The question here: at what pressure does the mean nearest-neighbour distance of Li2CuBi (Heusler) reach 2.63 Å, within 0.01 Å? We answer it with WC calculations in GPAW. Keep in mind that the runs are limited to 0, 4, 8, 12 and 16 GPa.

Starting at 0 GPa, we obtain 2.79 Å.

So far the result is too high. We know that pressure usually brings the atoms closer together. That points us to 8 GPa, and this run gives 2.67 Å.

A linear estimate from the last two points puts the target near 10.7 GPa, so we run at 12 GPa, the closest setting, and get 2.63 Å.

That is within the tolerance, so the search ends here after three runs.